Finding a crystal with a set maximum zone-centre phonon frequency without LO shift among crystals that contain sulfur

This search runs through 13 crystals that contain sulfur one by one. It stops at a maximum zone-centre phonon frequency without LO shift of 445 cm⁻¹, within 20 cm⁻¹. All calculations use PET-OMat-S in UPET. Each candidate has a volume per atom from earlier calculations. These are listed below.

| candidate | structure | volume per atom (Å³) |
|---|---|---|
| YCuS2 | P-4m2 | 23.30 |
| ZnAlPS | R3m | 20.53 |
| MgS | zinc blende | 23.10 |
| Cd2Hg2Te2SeS | Pmm2 | 32.40 |
| In2HgS4 | I-4 | 27.15 |
| CaBe2CS | P3m1 | 12.93 |
| Ba3HfSn2S9 | Cmmm | 25.95 |
| Be3Pb3Se4S2 | P4mm | 23.80 |
| Zn2Hg2TeS3 | P3m1 | 25.55 |
| Pb5TeS4 | I4/m | 28.82 |
| ZrS2 | P2_1/c | 21.00 |
| Mg2Hg4Te3S3 | P3m1 | 30.48 |
| HfSnS4 | Imma | 23.98 |

The choice is guided by earlier results for crystals that contain sulfur. There, a larger volume per atom usually means a lower maximum zone-centre phonon frequency without LO shift. HfSnS4 is calculated first. It gives 324 cm⁻¹. Too low. ZrS2, with a smaller volume per atom of 21.00 Å³, comes next. It yields 381 cm⁻¹. The result falls short of the target. So the search moves to a smaller volume per atom, picking ZnAlPS (20.53 Å³). The result is 440 cm⁻¹. This crystal meets the target of 445 cm⁻¹. The search stops.